Here I determine the pressure at which RbPbBr3 (cubic perovskite) reaches a volume per atom of 38.628 Å³, within 0.500 Å³, by calculation with PBE in CP2K. The settings available to me are 0, 2, 4 and 6 GPa, and nothing in between.

A first run at 0 GPa yields 43.027 Å³. With the value too high, I use the fact that pressure lowers the volume per atom and pick 4 GPa next. This gives 37.080 Å³. The target lies between the results at 0 GPa and 4 GPa, so I try 2 GPa, which lies between them. It gives 39.471 Å³. Between the neighbouring settings 2 GPa and 4 GPa the result passes the target of 38.628 Å³, but neither comes close enough. The nearest is 2 GPa at 39.471 Å³. Interpolating linearly, I estimate the target would be reached at about 2.7 GPa.